At which biaxial strain in the (0001) plane does NbMoCN (P3m1) have a volume per atom of 10.965 Å³, within 0.040 Å³? Calculations with PBE in VASP provide the answer. We cannot choose the setting freely, because runs are possible only at -2.4, -1.2, 0, +1.2 and +2.4 %.

Our first run is at 0 %. It gives 10.782 Å³.

As stretching a crystal usually gives it more volume, and the present value is too low, the search moves towards +2.4 %. With this setting we obtain 11.173 Å³.

The linear estimate from the last two runs is about +1.1 %. The nearest available setting is +1.2 %, and there the value is 10.977 Å³.

With this value inside the tolerance, the search is complete after three runs.